Finding the biaxial strain in its plane for a target electron affinity in Sb2S3 (single layer)

This search concerns Sb2S3 (single layer) and its electron affinity. The target is 4.074 eV, with a tolerance of 0.007 eV. The setting to vary is the biaxial strain in its plane, and the runs use HSE06@PBE in GPAW. All structures had already been relaxed with PBEsol. This is a different method from the one used for the values. Runs can be carried out at 0, +0.75, +1.5 and +2.25 % and at no other settings.

At 0 %, the first run gives 3.924 eV. The first run was made at a setting at one end of the range, and its value was too low, so only settings on one side remain. The next run therefore uses +0.75 %, which gives 3.979 eV.

Drawing a straight line through the last two results gives about +2.05 % for the target. The nearest setting available is +2.25 %. It yields 4.073 eV. This is within the tolerance of the target. The search stops here.